We want the share of S replaced by Se at which ZrS2 (CdI2 type) has a density of 4.564 g/cm³, give or take 0.080 g/cm³. To find it we run r2SCAN+D3(BJ) calculations with the unnamed plane-wave code. Now, runs can be done at 0, 16.7, 50, 83.3 and 100 %, but not at any other setting.

First we try 83.3 %. That gives 5.147 g/cm³. That is too high, and from a single run we can't tell which way to move, so the second run goes at 16.7 %. It gives 4.069 g/cm³. Following a straight line through the last two results lands us near 47 %. Running at the closest setting, 50 %, we get 4.620 g/cm³. This lands close enough to 4.564 g/cm³, so we are done after three runs.

Putting it all in one place, the table shows the runs from above in the same order as they were carried out.

| share replaced (%) | density (g/cm³) |
|---|---|
| 83.3 | 5.147 |
| 16.7 | 4.069 |
| 50 | 4.620 |